### Finding the strain along [0001] under uniaxial stress that sets the mean nearest-neighbour distance of FeTe (NiAs type)

Worked exercise: using PBEsol in GPAW, determine the strain along [0001] under uniaxial stress for which the mean nearest-neighbour distance of FeTe (NiAs type) equals 2.5678 Å to within 0.0010 Å. The calculations can be carried out only at the following settings: -1, -0.5, 0, +0.5 and +1 %.

The opening run is made at 0 %, and it returns 2.5581 Å. It is known that stretching a crystal usually moves its atoms apart. With the present result too low, that points us towards +0.5 %, and the calculation there gives 2.5643 Å. A linear estimate from the last two runs puts the target at roughly +0.78 %. The nearest setting we can use is +1 %, and there the result is 2.5705 Å. The search therefore ends without a setting that satisfies the tolerance. Settings +0.5 % and +1 % are neighbours and their results bracket 2.5678 Å, yet both miss it by too much. The best we can offer is +1 %, with 2.5705 Å, and a linear estimate puts the target at about +0.78 %.

Below, the runs just described are set out in the order in which they were carried out.

<table>
<tr><th>strain (%)</th><th>mean nearest-neighbour distance (Å)</th></tr>
<tr><td>0</td><td>2.5581</td></tr>
<tr><td>0.5</td><td>2.5643</td></tr>
<tr><td>1</td><td>2.5705</td></tr>
</table>